Among 9 crystals of four elements, which one reaches a Debye temperature of 263 K within 10 K? The Debye temperature is calculated for a single candidate at a time, using PBE+D3(BJ) in SIESTA 5.4.2. For each candidate, the volume per atom is available from previous calculations and is listed below.

| candidate | volume per atom (Å³) |
|---|---|
| Mg6SiGeSn (Imm2) | 22.47 |
| InBAsP (R3m) | 19.60 |
| KSr2AsBr2 (P-6m2) | 33.52 |
| K4AgAuP2 (C2/m) | 26.70 |
| Ba2InSbO6 (P4/mmm) | 15.01 |
| ZnHgTeSe (P3m1) | 29.26 |
| GaInAsN (I2_12_12_1) | 19.27 |
| Cs2CdCl2F2 (I4/mmm) | 29.09 |
| ZnCdHgSe3 (P3m1) | 27.57 |

To choose the next candidate, we rely on a trend seen in earlier results for crystals of four elements: a larger volume per atom mostly comes with a lower Debye temperature.

1. We start with ZnCdHgSe3, which gives 166 K.
2. The result is below the target, so we pick a crystal with a smaller volume per atom. Mg6SiGeSn, at 22.47 Å³, gives 441 K.
3. Going by a linear estimate through the last two results, the target lies at a volume per atom near 25.77 Å³. Among the remaining crystals, K4AgAuP2 is closest with 26.70 Å³, and it gives 214 K.

After three runs, the search stops without finding the crystal. The rule behind the search places its volume per atom between 22.47 Å³ and 26.70 Å³, and no candidate left untried has a value there. The nearest we came was K4AgAuP2, with 214 K.